Si2GeO6 (C2): choosing the biaxial strain in the (001) plane to reach a target band gap

The target is a band gap of 4.68 eV for Si2GeO6 (C2), with a tolerance of 0.01 eV. We vary the biaxial strain in the (001) plane and calculate each setting with PBEsol in VASP. For this question the available settings are -2, -1, 0, +1 and +2 %. Intermediate values cannot be run.

At +2 %, the first calculation gives 4.61 eV.

Since the first run, at the very edge of the range, fell short of the target, the search could only move one way. The run at +1 % followed and returned 4.64 eV.

A straight line through the last two runs reaches the target at about -0.3 %. The nearest available setting is 0 %, which gives 4.68 eV.

The result lies within the tolerance, which completes the search after three runs.